### Locating a desired value of substitution energy among antimony-doped crystals

Which of 12 antimony-doped crystals comes to a substitution energy of 0.703 eV, within 0.100 eV, was determined through successive MACE-MPA-0 calculations in MACE 0.3.16, one candidate per run.

For each candidate, the change in volume per atom had already been calculated. These values are as follows.

| candidate | crystal structure | defect | change in volume (%) |
|---|---|---|---|
| Ge15Sn | P3m1 | Sb-doped, cell of 48 atoms | 0.9 |
| YAl2Ru3 | P6/mmm | Sb-doped, cell of 36 atoms | 1.2 |
| LiScS2 | R-3m | Sb-doped, cell of 28 atoms | 3.3 |
| MoSiC2 | P-4m2 | Sb-doped, cell of 32 atoms | 1.5 |
| Ti3Co3Si2Ge | P-6 | Sb-doped, cell of 27 atoms | 2.6 |
| Be3CdSe3S | R3m | Sb-doped, cell of 32 atoms | 2.5 |
| Zn2Cd2TeSe3 | Pmm2 | Sb-doped, cell of 32 atoms | 1.3 |
| Zn3Ga2Se6 | R3 | Sb-doped, cell of 33 atoms | 1.4 |
| InCuSe2 | I-42d | Sb-doped, cell of 32 atoms | 1.3 |
| Mg2SeS | R3m | Sb-doped, cell of 28 atoms | 1.8 |
| TaSiC2 | P3m1 | Sb-doped, cell of 32 atoms | 1.7 |
| Si3N4 | P6_3/m | Sb-doped, cell of 28 atoms | 3.8 |

In earlier results for antimony-doped crystals, the change in volume per atom and the substitution energy mostly rise together, and this relation guided which candidate came next.

1. For Sb-doped TaSiC2, the first crystal calculated, the substitution energy is 2.780 eV.
2. As the value is above the target, Sb-doped Ge15Sn is chosen next for its smaller change in volume per atom of 0.9 %, and it gives 0.347 eV.
3. A straight line through the last two results puts the target at a change in volume per atom of about 1.0 %. Of the remaining candidates, Sb-doped YAl2Ru3 comes closest with 1.2 %, and it gives 0.689 eV.

This crystal is therefore the one that was sought, and the search ended there.